Matching a required effective hole mass among crystals that contain selenium

The search covers 9 crystals that contain selenium for an effective hole mass of 0.78 mₑ ± 0.02 mₑ. Each candidate is calculated separately with SCAN in VASP. Before the calculations, each structure was relaxed with r2SCAN+D3(BJ).

For each candidate, the band gap is available from earlier calculations. The values are as follows.

```
candidate    structure  band gap (eV)
WMoSe2S2            Cm            1.0
W2Mo2TeSe7          Pm            1.0
Sn3Se4S2          P3m1            0.9
GeSnSe3S            Pm            0.3
BiSb3Te2Se4         Pm            0.5
GeSn2Se6          C2/m            0.4
MoSeS           P6_3mc            0.9
W2Se3S            C2/m            1.1
Ga2In2Se3S        P3m1            1.0
```

Earlier results for crystals that contain selenium show that those with a larger band gap mostly have a larger effective hole mass. This guides the choice of the next candidate. Candidate one, GeSnSe3S, yields 0.55 mₑ. BiSb3Te2Se4 follows, chosen for its larger band gap of 0.5 eV. Result: 0.29 mₑ. The result for BiSb3Te2Se4 moved away from the target, against the rule of thumb. Band gap is not the only factor. To raise the value, WMoSe2S2 (band gap 1.0 eV, so larger) is tried: 0.79 mₑ. That meets the target within the tolerance. This crystal is the one sought, and the search ends here.